At which share of Sn replaced by Bi does the lattice parameter c of Sn5Se7 (C2/m) reach 12.6752 Å, within 0.0060 Å? We answer this with r2SCAN calculations in the unnamed plane-wave code. Only 0, 6.67, 10 and 20 % can be chosen as settings for a run.

At 6.67 %, the starting point, the result is 12.6610 Å. Too low. With only one point we do not yet know which way to move, so we run at 0 % and get 12.6766 Å. This is close enough to 12.6752 Å, so the search is complete after two runs.